How to pick, from crystals that contain boron, a crystal with a given density

Suppose we need a crystal with a density of 5.933 g/cm³, within 0.300 g/cm³, and we have 13 crystals that contain boron to choose from. The density is calculated with PBEsol in VASP, one candidate at a time. To guide the search, we use the mean atomic mass, which is already known for every candidate and is listed in the following table.

\begin{tabular}{lr}
\hline
candidate & mean atomic mass (u) \\
\hline
AlB3Sb2As2 (Pm) & 57 \\
Sc4InBN6 (Cm) & 32 \\
NaAg2BN2 (I4/mmm) & 46 \\
In2B5P7 (R3m) & 36 \\
ScInB2N4 (P3m1) & 30 \\
Ga3B3Sb4As2 (Cm) & 73 \\
CoPtB (Fmmm) & 88 \\
In2BSb2As (I-4m2) & 93 \\
AlIn2B3N6 (Cm) & 31 \\
GaB3P4 (P-43m) & 28 \\
In2W2BC (Amm2) & 103 \\
Al2InBN4 (P-42m) & 29 \\
FeNiB8 (C2/m) & 20 \\
\hline
\end{tabular}

Earlier results for crystals that contain boron show that those with a higher mean atomic mass mostly have a higher density as well, and we can use this to guide our choice. The first candidate is AlB3Sb2As2, and the calculation gives a density of 5.137 g/cm³. Since the result is too low, the next candidate should have a higher mean atomic mass. Ga3B3Sb4As2, at 73 u, gives 5.770 g/cm³. With this result we have found the crystal we were after, and no further calculations are needed. In total, the search for 5.933 g/cm³ took two runs.